This protocol describes a search for the pressure at which the volume per atom of Al4Ni3Pt (R3) equals 12.270 Å³ within 0.020 Å³. All runs use PBEsol in VASP. Keep in mind that calculations are possible at 0, 1.5, 3 and 6 GPa and at no other settings.

At 0 GPa, the first calculation gives 12.675 Å³.

Known from physics: pressure lowers the volume per atom. With the current value too high, the search moves to 3 GPa and obtains 12.466 Å³.

A straight line through the two latest points gives about 5.8 GPa. We run the nearest available setting, 6 GPa, and get 12.275 Å³.

Since this value is within the tolerance, we stop here, after three runs.